## Identifying, among crystals of space group Pm, a crystal with the required formation energy

There are 13 crystals of space group Pm to choose from, and the aim is a formation energy of −0.3145 eV/atom, within 0.0600 eV/atom. Each candidate's formation energy is computed separately at the PBE level in SIESTA. Earlier calculations give the volume per atom of each candidate, as listed in the table below.

| candidate | volume per atom (Å³) |
|---|---|
| VPt7Si5Ge3 | 15.899 |
| HfTi3Si2Ge2 | 16.302 |
| CdHg5Se6 | 31.283 |
| CaZn3O4 | 13.554 |
| Ni2PdPtSi4 | 13.823 |
| ScAlGaInN4 | 13.229 |
| Ni3PtSi3Ge | 13.477 |
| Ti3PtGe4 | 16.710 |
| Ta3MoSi4 | 15.264 |
| Nb2Mo2SeS5 | 17.815 |
| V2NiPtSi4 | 14.052 |
| MgZn3O4 | 12.330 |
| Al4SbAs2N | 21.053 |

Among crystals of space group Pm, a larger volume per atom has generally gone together with a higher formation energy in earlier results. The search makes use of this.

We begin with Ni3PtSi3Ge, which gives −0.4631 eV/atom. The next candidate, Ta3MoSi4, has a larger volume per atom, namely 15.264 Å³, since the last result was too low. Its value is −0.3694 eV/atom. The target of −0.3145 eV/atom is matched to within the tolerance, and the search among the crystals stops here.